Finding a crystal with a set band gap among crystals that contain indium

The question for this entry: which of 9 crystals that contain indium has a band gap of 1.70 eV, within 0.07 eV? We calculate the band gap with PBE in CP2K 2026.2, one candidate at a time. The crystal structures were relaxed beforehand with r2SCAN, not with the method used for these values.

Each candidate's mean atomic mass is known in advance and given below.

| candidate | structure | mean atomic mass (u) |
|---|---|---|
| Li2In2Ag | R3m | 70.3 |
| Y3InN4 | C2/c | 54.7 |
| GaIn4P5 | R3m | 68.4 |
| La4MgIn3Ag8 | Pm-3m | 111.7 |
| Al5In2As6P | Cm | 60.4 |
| ScInN2 | Pmmn | 46.9 |
| InPd | P-3m1 | 110.6 |
| Sc2GaIn2N5 | Cm | 45.9 |
| In2TeO2 | I4/mmm | 77.8 |

For crystals that contain indium, earlier results show a band gap that is mostly smaller where the mean atomic mass is higher. We let this guide which candidate to try.

We begin with InPd and obtain 0.00 eV. Since we fell short, we look for a lower mean atomic mass. Y3InN4, at 54.7 u, gives 1.18 eV. That is too low, so next we take a crystal with a lower mean atomic mass: Sc2GaIn2N5, whose mean atomic mass is 45.9 u. It gives 1.65 eV. This is close enough to the target of 1.70 eV, and the search ends with this crystal after three runs.